Which of 10 crystals of four elements has a band gap of 0.6 eV, to within 0.1 eV? We calculate the band gap for one candidate at a time, using rSCAN in GPAW. Note for beginners: the structures were not relaxed with the same method. That step was done beforehand with PBEsol.

For every candidate we already know the mean atomic mass, as shown in the following table.

| candidate | mean atomic mass (u) |
|---|---|
| AlInSbP (Pmm2) | 74 |
| AlInSbAs (P3m1) | 85 |
| Al2Ga3InN6 (P31m) | 38 |
| LuGa2InO6 (P-3m1) | 53 |
| TiSnPb2O6 (P4mm) | 68 |
| BaSrTi2O6 (Imm2) | 42 |
| GaBSbN (P3m1) | 54 |
| AlGa2Sb2P (I-4m2) | 73 |
| CsKPtF6 (F-43m) | 53 |
| Ga4TeSeS2 (Pm) | 69 |

A helpful pattern from earlier results on crystals of four elements is that a higher mean atomic mass usually comes with a smaller band gap. We follow it when choosing.

We start with LuGa2InO6, whose band gap comes out as 2.3 eV.

That is too high, so we pick a crystal with a higher mean atomic mass: AlInSbP, whose mean atomic mass is 74 u. It gives 0.6 eV.

This is close enough, so this crystal is our answer after two runs.